The question for TiSiO4 (P-3m1) is this: at which pressure does its lattice parameter c come to 9.4870 Å, within 0.0050 Å? Calculations with PBE in Quantum ESPRESSO will tell us. Here the choice is limited: a run can be performed at 0, 2, 4, 6 and 8 GPa, and at no other setting.

The search opens with a run at 0 GPa, which gives 9.5434 Å. So far the result is too high. Physics tells us that pressure usually shortens the lattice parameters, and following that hint we move to 2 GPa, where the value comes out at 9.5127 Å. A linear estimate from the last two runs places the target near 3.7 GPa. The nearest setting we can use is 4 GPa, and there the calculation gives 9.4859 Å. Since this is within the tolerance of the target, the search ends at this point.